The task was to determine at which biaxial strain in the (010) plane Si2GeO6 (C222) has a mean nearest-neighbour distance of 1.623 Å to within 0.001 Å. I answered it with rigid-ion Morse runs in LAMMPS. In this setup, runs are possible only at 0, +1, +2 and +3 %.

I began with a run at +3 %, which gave 1.627 Å.

The value so far is too high. Since stretching a crystal usually moves its atoms apart, I moved to +2 %, which gave 1.623 Å.

The result lies within the tolerance of the target, so no further runs are needed.